This memo tracks a search over 10 films with (110) faces. Target electron affinity: 3.1 eV, within 0.2 eV. Runs use HSE06@PBE in GPAW, one crystal at a time. Geometry relaxation was done with a different method, PBEsol, before these calculations. Earlier calculations give the band gap of each candidate:

\begin{tabular}{lrrr}
\hline
candidate & crystal structure & film & band gap (eV) \\
\hline
Na3Ag2I5(110) & – & 11 Å, Ag at the surface & 2.818 \\
CdS(110) & zinc blende & 14.4 Å & 2.350 \\
MgSe(110) & zinc blende & 4.2 Å & 4.014 \\
BP(110) & zinc blende & 6.4 Å & 1.457 \\
RbH(110) & rock salt & 16.8 Å & 3.117 \\
SrF2(110) & fluorite & 6.1 Å & 7.231 \\
CsCl(110) & CsCl type & 17.3 Å & 5.676 \\
SrCaF4(110) & – & 8 Å, Ca at the surface & 7.652 \\
Cs2SnI4Br2(110) & Imm2 & 13.2 Å & 1.329 \\
ZrSiO4(110) & – & 9 Å, O at the surface & 6.404 \\
\hline
\end{tabular}

In earlier results for films with (110) faces, band gap and electron affinity mostly move in opposite directions. A larger band gap points to a smaller electron affinity. The next candidate is picked on that basis.

First candidate: SrF2(110). Its electron affinity is 0.8 eV. Below target. Next candidate: MgSe(110), whose band gap is smaller at 4.014 eV. Result: 3.1 eV. That matches the target of 3.1 eV. This is the crystal sought.